The aim is to find, among 12 crystals that contain sulfur, one with a band gap of 2.62 eV (tolerance 0.10 eV). Candidates are calculated one by one using PBE0 in VASP. Before these calculations, all geometries had been optimised using PBE.

Each candidate's mean atomic mass, known in advance, is as follows.

```
candidate	structure	mean atomic mass (u)
Pb4SeS3	R-3m	125.49
ZnPb2S3	P-3m1	95.99
LiAl5S8	F-43m	28.45
InTl2SbS4	P-42c	96.70
BaS	rock salt	84.70
Hg2TeS	P-4m2	140.21
Al4Te2SeS	Pm	59.27
ZrHfS4	Pmmn	66.33
NaLiS2	P3m1	23.51
MgHg3Se2S2	P3m1	106.02
Cd4HgS5	I-4m2	81.05
Zn5HgS6	P3m1	59.99
```

The choice was guided by earlier results for crystals that contain sulfur: where the mean atomic mass is higher, the band gap is mostly smaller.

1. Starting with NaLiS2, the calculated band gap is 2.99 eV.
2. To bring the value down, a candidate with a higher mean atomic mass is needed. LiAl5S8, whose mean atomic mass is 28.45 u, gives 3.90 eV.
3. The rule of thumb fails for LiAl5S8: its result is further from the target than before. Mean atomic mass therefore cannot be the only factor, and the search continues. With the result too high, the next choice is ZrHfS4, which has a higher mean atomic mass (66.33 u). The calculation gives 2.37 eV.
4. On a linear estimate the target corresponds to a mean atomic mass of about 60.14 u. Among those left, Zn5HgS6 lies closest with 59.99 u. Its result is 2.60 eV.

This crystal meets the target within the tolerance, and the search finished after four runs.